The task is to tune the biaxial strain in the (001) plane for ZnCdGe4O10 (Amm2) until its band gap is 2.900 eV, give or take 0.010 eV. Each run is an HSE06 calculation in VASP 6.6.1. The crystal structures were relaxed beforehand with PBEsol. Only -2.4, -1.6, -0.8 and 0 % can be used as settings.

The first run is at 0 %. It gives 2.667 eV. As the first run was made at an end of the range and fell short, there is just one direction left to explore. Trying −0.8 % gives 2.735 eV. From the last two runs, a linear estimate gives about −2.74 %. The closest setting we can use is −2.4 %. This gives 2.901 eV. The result lies within the tolerance, so the search is over.